Problem: find one of 11 lead-doped crystals that contain molybdenum with a change in volume per atom of 1.53 %, allowing 0.08 %. Calculations use PBE in VASP 6.6.1, one candidate at a time. From earlier calculations, the candidates have the following distance to the site's neighbours:

| candidate | crystal structure | defect | mean distance to neighbours (Å) |
|---|---|---|---|
| WMoSi3Ge | P4mm | Pb-doped, cell of 24 atoms | 2.800 |
| Ta2WMoN4 | P-6m2 | Pb-doped, cell of 32 atoms | 2.392 |
| MoSiGe | I4mm | Pb-doped, cell of 27 atoms | 2.793 |
| FePt2MoSn2 | R3m | Pb-doped, cell of 24 atoms | 2.997 |
| TiTaMo6 | P4/mmm | Pb-doped, cell of 32 atoms | 2.829 |
| TaWMoN3 | R3 | Pb-doped, +0.75% biaxial strain in the (0001) plane, cell of 24 atoms | 2.464 |
| Mo3Sb7 | Im-3m | Pb-doped, cell of 40 atoms | 3.044 |
| Al10WMo | P312 | Pb-doped, cell of 36 atoms | 2.912 |
| ScTaMo4 | F-43m | Pb-doped, cell of 24 atoms | 3.187 |
| Mo | bcc | Pb-doped, cell of 32 atoms | 2.847 |
| NbMoN2 | P6_3/mmc | Pb-doped, cell of 32 atoms | 2.502 |

The choice is guided by a trend seen in earlier results for lead-doped crystals that contain molybdenum: a larger distance to the site's neighbours mostly comes with a smaller change in volume per atom. The first candidate is Pb-doped NbMoN2. Its change in volume per atom comes out as 3.06 %. This result is too high. A crystal with a larger distance to the site's neighbours is tried next. That is Pb-doped TiTaMo6, with a distance to the site's neighbours of 2.829 Å. It gives 1.49 %. This is the required crystal. The search took two runs.